At which biaxial strain in the (001) plane does Si4GeSn (I-4m2) reach a mean nearest-neighbour distance of 2.4226 Å, to within 0.0020 Å? This is settled by PET-OMAD-S calculations run in UPET. We can run at 0, +1.5, +3 and +4.5 %, with nothing in between.

At 0 %, the first calculation returns 2.4113 Å. With the value too low and the fact that stretching a crystal usually moves its atoms apart, +3 % is the next setting to run. It yields 2.4373 Å. From the last two runs, a linear estimate gives roughly +1.3 %. The closest setting that can be run is +1.5 %, and it yields 2.4240 Å. +1.5 % gives 2.4240 Å, which meets the target of 2.4226 Å. That ends the search, after three runs.

Every run mentioned above appears in the table below, in run order.

```
strain (%)  mean nearest-neighbour distance (Å)
0                                        2.4113
3                                        2.4373
1.5                                      2.4240
```